## Screening crystals that contain sulfur for a target minimum direct gap

The goal is a crystal with a minimum direct gap of 4.6 eV, within 0.1 eV, from a pool of 11 crystals that contain sulfur. Calculations with PBEsol, run in GPAW 26.7.0, check the candidates one by one.

What is known in advance is the mean atomic mass of each candidate, given in the following table.

| candidate | structure | mean atomic mass (u) |
|---|---|---|
| AlGaIn2S6 | P1 | 52 |
| LiGaS2 | Pna2_1 | 35 |
| Na2In2GeS6 | Cc | 49 |
| Mg2Zn3CdS6 | P3m1 | 46 |
| MgS | P4_2/mnm | 28 |
| Ba3Ta4Pb3S16 | C2/m | 87 |
| KAg2PS4 | I-42m | 52 |
| HfP2S6 | Fdd2 | 48 |
| TaAgS3 | R3c | 77 |
| CsSO2F | Pnma | 43 |
| Mg3ZnS4 | P-43m | 33 |

Within crystals that contain sulfur, earlier results link a higher mean atomic mass to a smaller minimum direct gap in most cases. That link steers the choice.

The search starts with Ba3Ta4Pb3S16, whose minimum direct gap turns out to be 1.8 eV. Since the result is too low, the search turns to CsSO2F, whose mean atomic mass is lower at 43 u. Its result is 4.6 eV. This is the crystal the search was looking for, found after two runs.